# The volume per atom of BP (zinc blende) as a function of biaxial strain in the (001) plane, with a search for a target value

Here I determine, with GFN1-xTB calculations in tblite, the biaxial strain in the (001) plane at which BP (zinc blende) has a volume per atom of 12.24 Å³ within 0.05 Å³. I could only run the calculations at -3, -1.5, 0, +1.5 and +3 %.

Starting at -3 %, I get 11.47 Å³. The value so far is too low. Since stretching a crystal usually gives it more volume, I moved to -1.5 %, which gave 11.72 Å³. Drawing a straight line through the last two results, I expect the target at about +1.6 %. At +1.5 %, the nearest setting, I get 12.22 Å³. That is close enough to the target of 12.24 Å³, and the search ends here.